Using Quantum ESPRESSO 7.5 with PBEsol, runs at several values of the share of Pb replaced by Sr are made until the transverse speed of sound of PbS (rock salt) is within 0.050 km/s of 2.643 km/s. Runs are available only at the following settings: 0, 25, 75 and 100 %.

The search starts at 0 %, which gives 2.068 km/s.

The search started at one end of the range of settings. That first value was too low, so the search has to head the other way. Trying 75 % gives 2.626 km/s. That is within the tolerance, so the search ends here.